Screening crystals of two elements for a target maximum zone-centre phonon frequency without LO shift

We search 13 crystals of two elements for one with a maximum zone-centre phonon frequency without LO shift of 340.88 cm⁻¹. A deviation of up to 20.00 cm⁻¹ is accepted. Each candidate is calculated in turn with PET-OMat-S in UPET. We already have the volume per atom of each candidate from earlier calculations. The values are as follows.

```json
[
  {"candidate": "Mn4C (Pm-3m)", "volume per atom (Å³)": 10.777},
  {"candidate": "CuRh (WC type)", "volume per atom (Å³)": 13.210},
  {"candidate": "NiRh5 (P-6m2)", "volume per atom (Å³)": 13.661},
  {"candidate": "MnFe6 (C2/m)", "volume per atom (Å³)": 11.304},
  {"candidate": "Ni3Sb (Cu3Au type)", "volume per atom (Å³)": 12.885},
  {"candidate": "VCu (CsCl type)", "volume per atom (Å³)": 12.996},
  {"candidate": "BaSi2 (P4_132)", "volume per atom (Å³)": 25.879},
  {"candidate": "Ta2Nb3 (R-3m)", "volume per atom (Å³)": 18.293},
  {"candidate": "CoCu3 (I4/mmm)", "volume per atom (Å³)": 11.603},
  {"candidate": "NbB2 (P6/mmm)", "volume per atom (Å³)": 9.349},
  {"candidate": "GaAu3 (Cu3Au type)", "volume per atom (Å³)": 17.741},
  {"candidate": "PrY (R-3m)", "volume per atom (Å³)": 34.112},
  {"candidate": "WMo7 (P2/m)", "volume per atom (Å³)": 15.839}
]
```

Among crystals of two elements, a larger volume per atom mostly goes with a lower maximum zone-centre phonon frequency without LO shift. Earlier results show this. We use it to choose the next candidate.

We start with PrY. The calculation gives 103.05 cm⁻¹. Since the result is too low, the next candidate has a smaller volume per atom. It is BaSi2, whose volume per atom is 25.879 Å³. The calculation gives 329.64 cm⁻¹. The result lies within the tolerance. So this is the crystal sought.